Strain along a shortest lattice vector under uniaxial stress as a control of the minimum direct gap in GeSnO4 (single layer)

We determine the strain along a shortest lattice vector under uniaxial stress at which the minimum direct gap of GeSnO4 (single layer) reaches 4.924 eV, within 0.010 eV, using HSE06 calculations in VASP. The crystal structures had been relaxed with PBEsol before these calculations. Calculations are available only at -1.6, -0.8, 0, +0.8 and +1.6 %.

We begin at 0 %, which gives 4.865 eV.

This is below the target, and a single run does not show which way to move, so a second run is made at -0.8 %. It gives 4.920 eV.

This value falls within the tolerance, and no further runs are needed.